This search goes through 12 crystals of three elements until one reaches a mean nearest-neighbour distance of 1.818 Å within 0.040 Å. Calculations use optB86b-vdW in VASP, one candidate at a time. For all candidates, the mean atomic mass is known in advance:

\begin{tabular}{lrr}
\hline
candidate & structure & mean atomic mass (u) \\
\hline
Ru4GeB & P4mm & 81.29 \\
Mo2TeSe3 & P-3m1 & 92.74 \\
Ga4Sb3As & Amm2 & 89.89 \\
ZrGeO4 & R-3m & 37.98 \\
Li2CdIr & F-43m & 79.63 \\
AlB3N4 & P-6m2 & 14.43 \\
TaNbTe8 & P422 & 129.47 \\
Sn4PbTe5 & I4/mmm & 132.00 \\
Bi4Te3Se3 & C2 & 145.56 \\
Zn2SnPb & Pm & 114.17 \\
ZrV2H4 & I4\_1/a & 28.16 \\
HfW2Si6 & C222 & 79.41 \\
\hline
\end{tabular}

Previous results for crystals of three elements show mean atomic mass and mean nearest-neighbour distance rising together in most cases, with a higher mean atomic mass usually paired with a larger mean nearest-neighbour distance. This guides the selection.

1. The search begins with Li2CdIr, whose mean nearest-neighbour distance is 2.722 Å.
2. Too high. The next candidate, AlB3N4, has a lower mean atomic mass of 14.43 u and gives 1.565 Å.
3. From a linear estimate, the target lies at a mean atomic mass of about 28.69 u. Among the candidates left, ZrV2H4 is closest with 28.16 u, giving 1.825 Å.

This is the crystal the search was looking for.